**Finding the biaxial strain in the plane normal to [001] at which TaN (P6/mmm) reaches a target pressure**

Target: a pressure of -10 GPa for TaN (P6/mmm), with a tolerance of 1 GPa. We vary the biaxial strain in the plane normal to [001] and calculate each case with PBEsol in the unnamed code. Any run has to use one of -0.46, +0.84, +2.33 and +4.55 %. Settings in between are not available.

Run one, at +0.84 %: -3 GPa. The value so far is too high. Since stretching a crystal lowers the pressure in it, the next setting to try is +2.33 %, and it gives -7 GPa.

That step went the right way but not far enough, so we go on to +4.55 %. It gives -14 GPa. Between +2.33 % and +4.55 %, which are neighbours, the result passes through -10 GPa. Still, neither run is within the tolerance. We report +2.33 % as the closest, at -7 GPa. A straight line between the two points gives about +3.3 % for the target.

Laid out in one table, in the order they were done, the runs look like this:

```
strain (%)  pressure (GPa)
0.84                    -3
2.33                    -7
4.55                   -14
```